Using LDA in GPAW with local orbitals, I went through 13 crystals that contain tellurium one at a time to find one with an effective electron mass of 0.546 mₑ, allowing 0.020 mₑ. The structures were not relaxed in these runs, as that had already been done with r2SCAN+D3(BJ). The table below lists the band gap of each candidate, taken from earlier calculations.

\begin{tabular}{lrr}
\hline
candidate & structure & band gap (eV) \\
\hline
Bi2Sb2TeSe2S3 & Pm & 0.31 \\
TeI4 & I4\_1/amd & 1.31 \\
Ga3SbTe4Se2 & Pm & 0.35 \\
TeH2O4 & P2\_12\_12\_1 & 1.59 \\
WMoTe2S2 & Cm & 0.84 \\
Bi6Te7Se2 & C2/m & 0.42 \\
Sc3SbTe4Se2 & Pm & 0.52 \\
TeBr2 & rutile & 0.54 \\
Sc4Bi2Te8Se & Cm & 0.64 \\
Ga4TeSe3 & P2/m & 0.52 \\
TeCl2 & rutile & 0.60 \\
Bi4Sb4Te5SeS6 & Pm & 0.50 \\
Ga4TeSe3 & P3m1 & 0.41 \\
\hline
\end{tabular}

Among crystals that contain tellurium, earlier results showed band gap and effective electron mass mostly rising together: a larger band gap usually meant a larger effective electron mass. This guided the choice.

The first candidate was Bi4Sb4Te5SeS6, and its effective electron mass came out as 0.367 mₑ. That was too low, so I took a crystal with a larger band gap next: Sc4Bi2Te8Se, with a band gap of 0.64 eV. It gave 0.550 mₑ. The result was within the tolerance, so the search among the crystals ended here after two runs.